# Control of in-plane stress in MgZnHgTe3 (Imm2) by biaxial strain in the (001) plane

This section searches for the biaxial strain in the (001) plane that gives MgZnHgTe3 (Imm2) an in-plane stress of 0.4 GPa, with a tolerance of 0.1 GPa. All runs use r2SCAN, as implemented in VASP. Calculations are available only at -2, -1, +1 and +2 %.

The search begins at +2 %, with a result of 0.9 GPa. It is known that more stretching needs more tensile stress. With the value so far too high, the search moves to +1 %, which yields 0.5 GPa. This run is within the tolerance, and the search concludes after two runs.